For K3TaNb2O9 (P4mm), the strain along [110] under uniaxial stress giving a minimum direct gap of 2.18 eV within 0.01 eV is located with PBEsol calculations in VASP 6.6.1. Runs exist for 0, +1, +2 and +3 % and for no other setting.

Starting at 0 %, the result is 2.33 eV. The first run used an extreme setting and gave a value above the target, so only settings on one side remain. The next is +2 %, which gives 2.18 eV. This lies within tolerance, so the search stops after two runs.